**Adjustment of pressure to reach a target volume per atom in ScTiN2 (P4/mmm)**

The search concerns ScTiN2 (P4/mmm) and asks which pressure brings its volume per atom to 9.39 Å³, within 0.02 Å³. The answer is obtained from LDA calculations in GPAW 26.7.0. Calculations are available only at 0, 5, 10 and 15 GPa.

A first calculation at 0 GPa yields 9.86 Å³. So far the result is too high. It is known that pressure lowers the volume per atom. The search therefore moves to 5 GPa, and the result there is 9.69 Å³. The last two results, joined by a straight line, point to about 13.8 GPa. The nearest available setting is used, at 15 GPa, and gives 9.38 Å³. This lies within the tolerance, and no further runs are required.